I looked for the strain along [100] under uniaxial stress at which AlGa2In3P6 (Cm) has a mean nearest-neighbour distance of 2.4012 Å, allowing 0.0010 Å either way, and used r2SCAN in VASP for every run. The settings are limited to -1, 0, +1 and +2 %, so any run has to use one of them.

At 0 %, the first run gave 2.4087 Å. The current value is too high. Stretching a crystal usually moves its atoms apart, so I chose −1 % as the next setting. It gave 2.4019 Å. Since this lies within the tolerance, no further runs were needed. The search took two runs in total.